Here I try to find, out of 9 crystals that contain barium, one whose shear modulus is 9 GPa within 1 GPa. Each candidate is calculated separately with PET-OMAD-S in UPET 0.3.1.

I list below the volume per atom of each candidate, as known from earlier calculations.

```
candidate            volume per atom (Å³)
BaLaAl2Si2 (P6/mmm)                 25.00
BaGe2 (CdI2 type)                   26.94
Ba2AsCl (R-3m)                      35.43
BaHfInGe2 (Cmmm)                    24.26
BaSr3Te4 (Pm-3m)                    37.62
BaCl2 (fluorite)                    31.71
Ba2HfTiO6 (Amm2)                    13.65
BaLiAs (P6_3/mmc)                   26.46
BaNaAs (P-6m2)                      30.17
```

Among crystals that contain barium, those with a larger volume per atom have mostly shown a lower shear modulus in earlier results. I relied on this when selecting candidates.

The first candidate is BaLiAs, with a shear modulus of 26 GPa.

The result is too high. I move to a larger volume per atom and try BaNaAs (30.17 Å³), which gives 13 GPa.

The last two results, joined by a straight line, suggest a volume per atom of about 31.31 Å³. I take BaCl2 (31.71 Å³) as the nearest candidate left and get 9 GPa.

BaCl2 gives 9 GPa and so meets the target of 9 GPa, after three runs in all.